Among 9 crystals of space group C2/m that contain antimony, we look for one whose density of states near the Fermi level equals 0.502 states/eV per atom within 0.010 states/eV per atom. CP2K calculates the density of states near the Fermi level at the LDA level for one candidate at a time. For each candidate, the mean nearest-neighbour distance is known from earlier calculations and appears in the following table.

```
candidate	mean nearest-neighbour distance (Å)
Ga2Sb2Te3Se3	2.71
Sb2AsPF	2.38
GaInSbP	2.75
InSbTe2Se	2.90
InSb	3.17
Ni3Sn2Sb2	2.55
Sb4As3I3	2.79
Bi4SbIO4	2.49
GaInSbAs	2.80
```

Earlier results show a trend within crystals of space group C2/m that contain antimony. A larger mean nearest-neighbour distance mostly comes with a higher density of states near the Fermi level, which points to the next candidate.

1. The search begins with Bi4SbIO4. Its density of states near the Fermi level comes out at 0.086 states/eV per atom.
2. That is too low, so the next candidate has a larger mean nearest-neighbour distance: InSb, at 3.17 Å. It gives 0.507 states/eV per atom.

That value meets the target, which identifies this crystal and ends the search.